## Tuning the volume per atom of MgCd4HgSe6 (Cm) through the share of Se replaced by S

It is to be determined at which share of Se replaced by S a volume per atom of 27.779 Å³ ± 0.200 Å³ is obtained for MgCd4HgSe6 (Cm). SevenNet-0 calculations are run in SevenNet for this. Only the settings 0, 33.3, 50, 83.3 and 100 % can be used for the runs.

The search is started at 100 %, where 25.885 Å³ results.

Too low a value was returned by the first run, made at an extreme setting. This left settings on a single side, of which 50 % was taken next. It gave 27.707 Å³. The target of 27.779 Å³ is reached within the tolerance. No further settings were tried.